The question addressed by these PET-OMat-S calculations in UPET is at which share of Li replaced by Ca the lattice parameter a of LiAg (CsCl type) equals 4.52 Å, within a tolerance of 0.04 Å. Runs can be performed at 0, 33.3, 66.7 and 100 %, and at no settings in between.

A first calculation at 100 % returns 5.26 Å. The opening run sat at one end of the available settings, and the value it produced was too high. The remaining candidates all lie on one side, so 33.3 % comes next. Its result is 4.59 Å. Since the change was in the right direction but too small, the next calculation goes further, to 0 %, and gives 4.50 Å. That value is close enough to the target of 4.52 Å, and no further runs are needed. By interpolation between the results, a value of exactly 4.52 Å corresponds to about 7.4 %.

The following table gathers every run from the preceding description, in chronological order.

| share replaced (%) | a (Å) |
|---|---|
| 100 | 5.26 |
| 33.3 | 4.59 |
| 0 | 4.50 |